**Pressure as a control parameter for the density of Sn2AsBr (Amm2)**

For Sn2AsBr (Amm2), the pressure required to bring the density to 5.636 g/cm³, within 0.020 g/cm³, was established by a series of rVV10 calculations with the unnamed plane-wave code. The available settings are restricted to 0, 0.5, 1, 1.5 and 2 GPa.

The search was started at 0 GPa, where 5.553 g/cm³ was found. The value obtained so far was too low. Since pressure raises the density, the search moved to 0.5 GPa, which gave 5.647 g/cm³. This is within the tolerance, and the search was therefore ended.